The question is which of 10 films that contain indium has a band gap of 2.1 eV, within 0.1 eV. The band gap is calculated for one candidate at a time with PBEsol in GPAW.

The following table lists the previously calculated mean nearest-neighbour distance of each candidate.

```
candidate       crystal structure                     film  mean nearest-neighbour distance (Å)
LiInS2(11-20)                 R3m                    7.5 Å                                 2.45
InCuTe2(110)                I-42d                    8.7 Å                                 2.57
InN(110)              zinc blende                    3.5 Å                                 2.05
LiIn(110)                       –  10 Å, Li at the surface                                 2.79
InCuTeS(11-20)                R3m                    8.4 Å                                 2.40
InBiS3(010)                P2_1/m                    3.9 Å                                 2.48
In4AsP3(010)                   Cm                    4.2 Å                                 2.49
Sc2In(10-10)             P6_3/mmc                   12.9 Å                                 2.92
MnInNi2(110)              Heusler                    6.3 Å                                 2.50
InSb2P3(11-20)              P-6m2                    4.6 Å                                 2.57
```

For films that contain indium, earlier results show that a larger mean nearest-neighbour distance mostly goes with a smaller band gap. This was used to guide the choice.

The first candidate is LiInS2(11-20), for which a band gap of 2.5 eV is obtained. The value is too high. A candidate with a larger mean nearest-neighbour distance, InSb2P3(11-20) at 2.57 Å, was calculated next and yields 0.0 eV. Taking the last two results as a straight line, the target corresponds to a mean nearest-neighbour distance of roughly 2.47 Å. InBiS3(010) (2.48 Å) is the nearest remaining candidate, and 2.1 eV is obtained for it. The result lies within tolerance, so this is the crystal being searched for.